At which thickness of a film with (11-20) faces does the electron affinity of Mg2Hg2SeS3 (R3m) come to 3.98 eV, within 0.05 eV? This was determined from r2SCAN calculations in VASP. Within this study, runs can be made at 4.2, 6.3, 8.4 and 10.5 Å and at no other setting.

A first calculation at 10.5 Å results in 4.35 eV.

6.3 Å was tried next, because the first run, made at the end of the range of settings, gave a value that was too high and left candidates on one side only. It gave 3.98 eV. This lies within the tolerance, and the search for 3.98 eV ended after two runs.